Finding a crystal among crystals of four elements that has the wanted effective electron mass

Which of these 12 crystals of four elements has an effective electron mass of 0.305 mₑ, within 0.006 mₑ? The effective electron mass is calculated with revPBE in VASP, one candidate at a time. Earlier calculations have already provided the minimum direct gap for all candidates. They are:

\begin{tabular}{lrr}
\hline
candidate & structure & minimum direct gap (eV) \\
\hline
Sr2HfSnO6 & Fm-3m & 3.651 \\
MgNb2Pb3O9 & P-3m1 & 2.712 \\
Sr2HfPbO6 & Fm-3m & 2.127 \\
Mg2PbSe2S & P-3m1 & 1.588 \\
Sr2HfGeO6 & Fm-3m & 4.016 \\
KLaHf2O6 & Amm2 & 3.856 \\
GePb2SeS2 & P3m1 & 0.668 \\
YSc2InN4 & I4/mmm & 0.749 \\
MgPb2SeS2 & P3m1 & 0.877 \\
YSc2GaN4 & I4/mmm & 0.601 \\
Sr2ZrGeO6 & Fm-3m & 3.993 \\
YSc2AlN4 & I4/mmm & 0.456 \\
\hline
\end{tabular}

The choice is guided by earlier results for crystals of four elements, where the effective electron mass is mostly larger when the minimum direct gap is larger.

The search begins with Sr2HfSnO6, at 0.344 mₑ.

Since that is too high, we pick MgNb2Pb3O9, whose minimum direct gap is smaller at 2.712 eV. Its result is 0.345 mₑ.

MgNb2Pb3O9 didn't behave as the rule of thumb suggests, and the result drifted from the target. Other factors besides the minimum direct gap matter here, and we keep going. Since that is too high, we pick Sr2HfPbO6, whose minimum direct gap is smaller at 2.127 eV. Its result is 0.305 mₑ.

That fits, so the search stops with this crystal.